We determine, with PBEsol calculations in SIESTA, the biaxial strain in the (001) plane that brings the maximum atomic spin moment of CrPdO2 (C2/m) to 2.50 μB within 0.01 μB. Calculations are available only at -1, 0, +1 and +2 %.

At 0 %, the first run yields 2.43 μB. This falls short of the target. A second run at +1 % is needed to find the direction, and it gives 2.46 μB. A straight line through the two latest runs meets the target at roughly +2.3 %. The next run is therefore at +2 %, the nearest available setting, giving 2.50 μB. This meets the target of 2.50 μB within the tolerance, and no further runs are needed.